### Screening crystals that contain iodine for a wanted Young's modulus

We look among 10 crystals that contain iodine for a Young's modulus of 40.3 GPa within 2.0 GPa, calculating one candidate after another with PET-OMAD-S in UPET. From earlier calculations, the candidates have the following volumes per atom.

```
candidate            volume per atom (Å³)
CsSnICl2 (P4/mmm)                    37.4
Tl2IBr (P4/mmm)                      38.2
CsSnI2Cl (Pmmm)                      40.5
K3LiI4 (Pm-3m)                       39.6
Cu2HgI4 (P-42m)                      32.2
Cu4IBr3 (P-43m)                      22.9
Sc3C2I (P-3m1)                       16.4
Mg2PI (R-3m)                         23.1
CsRbAg4I6 (Amm2)                     38.1
SrLi4Se2I2 (P4/mmm)                  27.3
```

For crystals that contain iodine, earlier results link a larger volume per atom mostly to a lower Young's modulus. The next candidate is picked accordingly.

CsSnI2Cl comes first and yields 16.6 GPa. Below the target, so a smaller volume per atom is needed: CsSnICl2, at 37.4 Å³, gives 23.3 GPa. A linear estimate places the target near a volume per atom of 29.5 Å³. Of the remaining candidates, SrLi4Se2I2 (27.3 Å³) is closest and yields 30.1 GPa. Too low, hence Mg2PI, with volume per atom 23.1 Å³, which is smaller. It gives 64.1 GPa. Result: none found. The results so far and the search rule place the wanted volume per atom between 23.1 Å³ and 27.3 Å³, but no untried candidate lies in that range. Closest: SrLi4Se2I2, with 30.1 GPa.